Target for this search: a change in volume per atom of 1.22 %, within 0.20 %, among 11 point defects in crystals that contain oxygen. Candidates are calculated in turn with HSE06 in the unnamed code.

Listed here is distance to the site's neighbours for the candidates, as found in earlier calculations.

| candidate | crystal structure | defect | mean distance to neighbours (Å) |
|---|---|---|---|
| Ba2ZrO4 | I4/mmm | P-doped, cell of 35 atoms | 2.512 |
| ZnAl2O4 | spinel | Co-doped, cell of 28 atoms | 1.956 |
| GdTaO4 | C2/c | N-doped, cell of 24 atoms | 1.942 |
| Ca2PtO4 | Pbam | S-doped, cell of 28 atoms | 2.267 |
| LiNbO3 | R-3 | Ru-doped, cell of 40 atoms | 1.951 |
| TaGaO4 | P2/c | 12.5% S | 2.407 |
| LiH3C3N3ClO3 | R3m | Br-doped, cell of 56 atoms | 2.190 |
| InCuO2 | R-3m | 12.5% S | 2.133 |
| ZnAg2SiO4 | Pc | Cd-doped, cell of 32 atoms | 2.154 |
| ScNbO4 | P2/c | Y-doped, cell of 24 atoms | 2.243 |
| Sr2GeO4 | Ama2 | Ba-doped, cell of 28 atoms | 2.537 |

Among point defects in crystals that contain oxygen, a larger distance to the site's neighbours has mostly gone with a larger change in volume per atom in earlier results, and the choice here follows this. A first calculation on Ru-doped LiNbO3 yields -0.79 %. Since the result is too low, InCuO2 with 12.5% S is chosen next for its larger distance to the site's neighbours of 2.133 Å, and it gives 4.21 %. Joining the last two results by a straight line gives a distance to the site's neighbours of about 2.024 Å. Co-doped ZnAl2O4, with 1.956 Å, is nearest among those left and yields 0.14 %. With three runs completed, the search comes to an end without finding the wanted crystal. Both the results and the rule behind the search point to a distance to the site's neighbours between 1.956 Å and 2.133 Å. Among the candidates not yet computed, none has a value in that interval. The best result remains Co-doped ZnAl2O4's, with 0.14 %.